At which share of Ta replaced by Ag does the extinction coefficient at 193 nm of Ta (bcc) come to 2.31, within 0.10? I answered this with calculations using SCAN in VASP. Only 0, 12.5, 50, 75 and 100 % can be used as settings.

I started at 100 %, which gives 1.10.

The value from the first run, taken at an end of the range, was too low. The settings left to try all lie on the same side of it. Of these, 50 % is next, with a result of 2.24.

This is within the tolerance of the target, so I stopped the search here.